The volume per atom of KF (rock salt) should come to 18.00 Å³, within 0.30 Å³. I search over the pressure, with PBEsol in GPAW. Runs are possible at 0, 3, 6 and 9 GPa only.

The first run, at 0 GPa, gives 18.61 Å³. The value so far is too high. Since pressure lowers the volume per atom, I moved to 6 GPa, which gave 16.35 Å³. A linear estimate gives about 1.6 GPa. I take 3 GPa, the nearest setting, and get 17.29 Å³. The search ends without a match. 0 GPa and 3 GPa are neighbouring settings whose results bracket 18.00 Å³, yet both miss the tolerance. I keep 0 GPa as the closest, at 18.61 Å³. Interpolating linearly, 18.00 Å³ would be reached at about 1.4 GPa.